### Selection from crystals of four elements by effective hole mass

The question was which of 9 crystals of four elements has an effective hole mass of 0.118 mₑ, within 0.020 mₑ. The effective hole mass was calculated with AK13 in VASP 6.6.1, for one candidate at a time. All structures used here had first been relaxed with r2SCAN.

For each candidate the band gap was known beforehand from earlier calculations, as shown in the following table.

\begin{tabular}{lrr}
\hline
candidate & structure & band gap (eV) \\
\hline
MgPbAsP & I2\_12\_12\_1 & 0.909 \\
AlGa3InSb5 & R3m & 0.377 \\
AlGa3InN5 & R3m & 1.468 \\
ScAl2GaN4 & P2/m & 2.429 \\
MgSiAsP & I2\_12\_12\_1 & 2.477 \\
Mg2SiGeP4 & I-4 & 2.341 \\
AlGa3InAs5 & R3m & 0.958 \\
AlGa3InP5 & R3m & 2.043 \\
AlIn2Sb2P & P3m1 & 0.302 \\
\hline
\end{tabular}

Among crystals of four elements, earlier results indicate that the effective hole mass is mostly larger where the band gap is larger. This served as a guide in the search.

The first calculation was done for MgSiAsP and gave an effective hole mass of 0.454 mₑ.

Too high a result was obtained, and the next candidate, AlGa3InAs5, was picked for its smaller band gap of 0.958 eV. Its result is 0.243 mₑ.

The result exceeded the target, and AlGa3InSb5, whose band gap was 0.377 eV, was chosen for its smaller band gap. It gave 0.114 mₑ.

This lies within the tolerance, and the search was stopped after three runs, with this crystal as the result.